Using HSE06 in the unnamed plane-wave code, the mean nearest-neighbour distance is calculated for candidates from a set of 12 crystals that contain zirconium, one after another, until one reaches 2.74 Å within 0.03 Å.

The mean atomic mass of each candidate is already known and is listed in the table below.

| candidate | structure | mean atomic mass (u) |
|---|---|---|
| Zr2TiSiO8 | Cmm2 | 32 |
| ZrCu2 | Cmcm | 73 |
| ZrV2C | Cmcm | 51 |
| Zr3Sn | I4/mmm | 98 |
| ZrTi3Ni4Ge4 | P-43m | 63 |
| ZrSn2 | Cmcm | 110 |
| ZrV2 | cubic Laves | 64 |
| Zr4CN2 | I-4m2 | 58 |
| ZrTiMoN3 | Imm2 | 46 |
| ZrSe | WC type | 85 |
| ZrO2 | fluorite | 41 |
| ZrAlNi2 | P6_3/mmc | 59 |

Earlier results for crystals that contain zirconium show that those with a higher mean atomic mass mostly have a larger mean nearest-neighbour distance. This guides the choice of candidates.

The first calculation is made for ZrTiMoN3 and yields 2.13 Å.

This is too low, so the next candidate should have a higher mean atomic mass: ZrSe, with 85 u. It gives 2.73 Å.

Since this result is within the tolerance of the target value, the search among the candidates is complete.